**Finding the thickness of a film with (100) faces at which Al2O3 (C2/m) reaches a given ionisation energy**

At which thickness of a film with (100) faces does the ionisation energy of Al2O3 (C2/m) reach 8.36 eV, within 0.01 eV? HSE06@PBE calculations in GPAW answer this. Before these calculations, the structures had been relaxed with PBEsol. Calculations are available only at the following settings: 5.7, 11.5, 17.2 and 22.9 Å.

The search begins at 17.2 Å, with a result of 8.19 eV. A second run is needed to find the direction, since the value is too low. At 22.9 Å it gives 8.15 eV.

Going the other way, the run at 11.5 Å gives 8.29 eV. Moving further in the same direction, the run at 5.7 Å gives 8.36 eV. With this value inside the tolerance, the search is complete after four runs.

The runs described above are listed below in the order in which they were made.

| thickness (Å) | ionisation energy (eV) |
|---|---|
| 17.2 | 8.19 |
| 22.9 | 8.15 |
| 11.5 | 8.29 |
| 5.7 | 8.36 |